# Finding the pressure that gives MgZnO2 (P3m1) a set volume per atom

We look for the pressure that brings the volume per atom of MgZnO2 (P3m1) to 11.60 Å³, to within 0.04 Å³, with PBEsol calculations run in Quantum ESPRESSO. Only 0, 2.5, 5 and 10 GPa are available as settings for the runs.

At 0 GPa, the first result is 11.83 Å³.

So far the result is too high, and pressure lowers the volume per atom. The search therefore moves to 2.5 GPa and obtains 11.61 Å³.

The result is close enough to 11.60 Å³, and the search ends here.